We look among 11 crystals that contain sulfur for one with an elastic constant C13 of 33 GPa, within 1 GPa. The candidates are calculated one after the other with Stillinger-Weber, using LAMMPS. Previous calculations provide the mean nearest-neighbour distance of each candidate, and the table below gathers them together.

```
candidate    structure  mean nearest-neighbour distance (Å)
Zn2Cd5Se6S         R3m                                 2.52
Zn4TeSeS2          R3m                                 2.42
Zn2TeS             R3m                                 2.44
ZnCd2HgS4        P-4m2                                 2.46
Zn3CdS4           P3m1                                 2.35
Cd6SeS5           P3m1                                 2.53
Zn3Cd2Te2S3        R3m                                 2.46
Zn3HgTe3S         P3m1                                 2.55
Cd7Se2S5         I-4m2                                 2.54
Hg4TeS3          P-4m2                                 2.57
Hg3SeS2           P31m                                 2.55
```

Within crystals that contain sulfur, earlier calculations suggest that a larger mean nearest-neighbour distance usually comes with a lower elastic constant C13. That tendency guides which candidate is tried next.

Starting with Zn3CdS4, we obtain an elastic constant C13 of 57 GPa. That is too high, so the next candidate is a crystal with a larger mean nearest-neighbour distance: Cd6SeS5, whose mean nearest-neighbour distance is 2.53 Å. It gives 30 GPa. Assuming a straight line through the last two results gives an estimated mean nearest-neighbour distance of 2.51 Å. Of the candidates still open, Zn2Cd5Se6S, with 2.52 Å, is closest. It gives 33 GPa. This crystal meets the requirement, and the search is complete.